Biaxial strain in the (001) plane required for a chosen mean nearest-neighbour distance in Ti3MoSi2C6 (C2)

We looked for the biaxial strain in the (001) plane that brings the mean nearest-neighbour distance of Ti3MoSi2C6 (C2) to 1.9511 Å (tolerance 0.0010 Å), calculating with r2SCAN in the unnamed code. Only -2, -1, 0, +1 and +2 % can be used as settings for the runs.

At -2 % the result is 1.9331 Å.

So far the result is too low, and stretching a crystal usually moves its atoms apart. That points to -1 %, which gives 1.9377 Å.

From the last two runs, a linear estimate gives roughly +1.9 %. The run at +2 %, the closest available, yields 1.9533 Å.

Between -1 % and +2 % the target must be crossed, so +1 % comes next. It gives 1.9479 Å.

Neither +1 % nor +2 % gets within the tolerance of the target, although 1.9511 Å lies between their results and the two settings are neighbours. The nearer is +2 %, giving 1.9533 Å. Interpolating linearly gives about +1.6 %.

The full sequence of runs is set out below in the order in which they were made.

| strain (%) | mean nearest-neighbour distance (Å) |
|---|---|
| -2 | 1.9331 |
| -1 | 1.9377 |
| 2 | 1.9533 |
| 1 | 1.9479 |